**Searching crystals of space group Cm that contain phosphorus for a given effective hole mass**

Among 12 crystals of space group Cm that contain phosphorus, we seek an effective hole mass of 0.118 mₑ, within 0.010 mₑ. Each trial is one PBEsol calculation in VASP 6.6.1. Start from minimum direct gap, known for each candidate from earlier calculations.

| candidate | minimum direct gap (eV) |
|---|---|
| Al5AsP4 | 1.665 |
| Al2Ga3InP6 | 1.291 |
| Al3B3P2N4 | 1.581 |
| AlIn2As2P | 0.612 |
| AlGa4InAs2P4 | 1.193 |
| B3AsP2 | 1.229 |
| B5P4N | 1.089 |
| Ga3In2As3P2 | 0.392 |
| Ga8AsP7 | 0.848 |
| AlGaIn3P5 | 1.116 |
| Al6As5P | 1.568 |
| Ga7As2P3N2 | 0.432 |

Use the trend found earlier for crystals of space group Cm that contain phosphorus: a larger minimum direct gap mostly means a larger effective hole mass. First, B5P4N. Its effective hole mass comes out as 0.291 mₑ. Since the value is too high, Ga8AsP7 follows, its minimum direct gap being smaller at 0.848 eV. It yields 0.204 mₑ. The last two results, on a straight line, meet the target at a minimum direct gap of about 0.610 eV. Nearest among those left: AlIn2As2P, 0.612 eV, giving 0.116 mₑ. Its value matches 0.118 mₑ within the tolerance, so this is the crystal looked for.